## Finding the biaxial strain in the (001) plane that gave TiGa (P4/mmm) a set in-plane stress

Goal: an in-plane stress of 4.210 GPa (within 0.500 GPa) for TiGa (P4/mmm), to be reached by adjusting the biaxial strain in the (001) plane. All runs used PBEsol in GPAW 26.7.0. Runs were possible only at -2.4, -1.2, +1.2 and +2.4 %.

Run 1 was made at -2.4 % and gave -5.247 GPa. So far the result was too low. It is known that more stretching needs more tensile stress. On that basis +1.2 % was chosen next. It gave 2.207 GPa.

The last two results, joined by a straight line, put the target near +2.2 %. The next run was at +2.4 %, the closest available, and gave 3.963 GPa. This result was close enough to the target of 4.210 GPa, within the tolerance, and the search was finished.

Each run described above is listed here in the order it was done.

| strain (%) | in-plane stress (GPa) |
|---|---|
| -2.4 | -5.247 |
| 1.2 | 2.207 |
| 2.4 | 3.963 |